Among 8 crystals that contain mercury, the aim was to find one with a maximum zone-centre phonon frequency without LO shift of 171.18 cm⁻¹ within 9.00 cm⁻¹. The maximum zone-centre phonon frequency without LO shift was calculated for one candidate at a time with PBE in VASP 6.6.1.

Known values of the mean atomic mass for all candidates were as follows.

| candidate | structure | mean atomic mass (u) |
|---|---|---|
| CaZn2HgS4 | P3m1 | 62.5 |
| HgPbTeS | P3m1 | 141.9 |
| Be2Hg2SeS3 | P3m1 | 74.3 |
| CdHgSeS | Pmm2 | 106.0 |
| MgZn2HgS4 | P3m1 | 60.5 |
| HgPdPb4 | I422 | 189.3 |
| MgHg3Te2S2 | P3m1 | 118.2 |
| TiHgPt2 | Heusler | 159.7 |

Earlier results for crystals that contain mercury had shown a tendency for those with a higher mean atomic mass to have a lower maximum zone-centre phonon frequency without LO shift, and the search made use of this.

The search began with CdHgSeS, which gave 233.90 cm⁻¹. The result was too high, so a crystal with a higher mean atomic mass was chosen next: MgHg3Te2S2, with a mean atomic mass of 118.2 u. It gave 325.33 cm⁻¹. Contrary to the expected trend, MgHg3Te2S2 gave a value further from the target, which showed that the mean atomic mass was not the sole factor. The search was continued. Since the value exceeded the target, the next candidate had a higher mean atomic mass. This was HgPbTeS (141.9 u), which gave 171.00 cm⁻¹. This value agreed with the target of 171.18 cm⁻¹ within the tolerance, and the crystal was taken as the one sought.